### Search for a specified Debye temperature among crystals that contain indium

This memo describes a search among 14 crystals that contain indium for one with a Debye temperature of 119.93 K, within 10.00 K. Candidates are calculated one by one with MACE-MPA-0 in MACE. Each candidate is listed below together with its known mean atomic mass.

| candidate | structure | mean atomic mass (u) |
|---|---|---|
| InNi6Sn | P-6m2 | 73 |
| Sc3Ga2InN6 | R3 | 39 |
| AlGa6InO12 | P1 | 38 |
| In3Pd8Sb | P-6m2 | 110 |
| Mg2AlInP2O10 | P2_1 | 26 |
| In4SbP3 | I-42m | 84 |
| In3BiO6 | R3 | 65 |
| TmInAu2 | Heusler | 169 |
| Y4Sc2AlInN8 | P1 | 44 |
| InSe | rock salt | 97 |
| Al8In2SbAs4P5 | Cm | 51 |
| ScAlIn2O6 | Cm | 40 |
| InCuPt | half-Heusler | 124 |
| Mn3InC | Pm-3m | 58 |

The selection relies on a trend seen in earlier results for crystals that contain indium: those with a higher mean atomic mass mostly have a lower Debye temperature. The search begins with Mg2AlInP2O10. Its Debye temperature is calculated as 424.46 K. With the result too high, a candidate with a higher mean atomic mass is selected, namely In3Pd8Sb at 110 u. It yields 188.08 K. A linear estimate from the last two results places the target near a mean atomic mass of 134 u. The closest remaining candidate is InCuPt, at 124 u. Its result is 118.32 K. This is the crystal in question, and no further candidates are examined.